# Density of TiVC2 (R-3m) as a function of biaxial strain in the (11-20) plane

The aim is the biaxial strain in the (11-20) plane giving TiVC2 (R-3m) a density of 5.68 g/cm³, within 0.01 g/cm³, found by GFN1-xTB calculations in tblite 0.8.0. Results are available solely for -2, -1, 0, +1 and +2 %.

A first calculation at 0 % yields 5.61 g/cm³.
The result is too low, and because stretching a crystal usually lowers its density, the correction points toward -2 %. The run there gives 5.75 g/cm³.
By a straight line through the two latest runs, the target lies at about -1.0 %, so -1 % is next, giving 5.68 g/cm³.
The target of 5.68 g/cm³ is thus met within the tolerance.

All runs are summarized below in the order in which they were carried out.

| strain (%) | density (g/cm³) |
|---|---|
| 0 | 5.61 |
| -2 | 5.75 |
| -1 | 5.68 |